Finding the number of layers that gives GeSe (Pnma) a target band gap

The band gap of GeSe (Pnma) should come to 0.809 eV, within 0.010 eV. I search over the number of layers, with PBE+rVV10L in VASP. Structural relaxation was done separately, with rev-vdW-DF2. Only 1, 2, 3 and 4 layers can be computed, so I stay with those.

I start at 2 layers. It gives 0.952 eV. Too high, direction unknown. I try 3 layers and get 0.875 eV. Closer, not there yet. I continue to 4 layers and get 0.814 eV. That is within the tolerance, so I stop here.

The runs described above, in the order they were made:

```json
[
  {"layers": 2, "band gap (eV)": 0.952},
  {"layers": 3, "band gap (eV)": 0.875},
  {"layers": 4, "band gap (eV)": 0.814}
]
```